Uniaxial stress of In3Co2Au3 (P3m1) as a function of strain along [0001] under uniaxial stress

Using VASP with rVV10, we search for the strain along [0001] under uniaxial stress that brings the uniaxial stress of In3Co2Au3 (P3m1) to 0.21 GPa within 0.02 GPa. The accessible settings are restricted to -3, -1.5, +1.5 and +3 %.

Starting at -3 % gives -0.95 GPa.

The value is too low. Since more stretching needs more tensile stress, the next setting is +1.5 %, which gives 0.15 GPa.

The step went the right way but not far enough, so +3 % follows. It gives 0.21 GPa.

This is within tolerance, and the search ends.